This search concerns Na6WSnO8 (P2): which biaxial strain in the (001) plane brings its minimum direct gap to 2.470 eV, within 0.010 eV? Each run is a calculation with optB88-vdW in SIESTA 5.4.2. Structural relaxation had been carried out earlier with PBEsol, not with the method of these calculations. Calculations are possible at -1.2, 0, +1.2 and +2.4 % and at no other settings.

Starting at +2.4 %, the result is 2.403 eV.
The first value, obtained at the extreme setting, falls short of the target. Only one side is left open, and the next run, with 0 %, gives 2.551 eV.
Drawing a straight line through the last two results places the target at about +1.3 %. The run is made at +1.2 %, the nearest setting, and gives 2.476 eV.
The target is 2.470 eV, and this result falls within the tolerance. The search ends after three runs.